Search among crystals of space group P3 that contain oxygen for a target band gap

The target was a band gap of 4.7 eV, within 0.2 eV, among 13 crystals of space group P3 that contain oxygen. Calculations used PBEsol in GPAW, one candidate at a time.

The volume per atom of each candidate was known from earlier calculations and is listed below.

| candidate | volume per atom (Å³) |
|---|---|
| WSi2GeO8 | 18.1 |
| TiSi2SnO8 | 19.4 |
| HfTiSi2O8 | 21.5 |
| HfSi2PbO8 | 21.1 |
| TiSi3O8 | 17.6 |
| HfSi2CO8 | 15.1 |
| SiGePb2O8 | 20.7 |
| Na2PBrO8 | 27.2 |
| Si3SnO8 | 17.6 |
| HfSi2GeO8 | 18.7 |
| SiSn3O8 | 21.4 |
| SiGeSn2O8 | 19.8 |
| Ba3Si6N4O9 | 14.1 |

The search drew on earlier results for crystals of space group P3 that contain oxygen, in which a larger volume per atom mostly coincided with a smaller band gap.

The first candidate was TiSi2SnO8, with a calculated band gap of 3.6 eV.

Below target, so the search moved to a smaller volume per atom: TiSi3O8 (17.6 Å³) gave 4.3 eV.

Since the value fell short of the target, HfSi2CO8 was chosen for its smaller volume per atom of 15.1 Å³. Its result was 4.8 eV.

This was the crystal sought, and the search for 4.7 eV ended after three runs.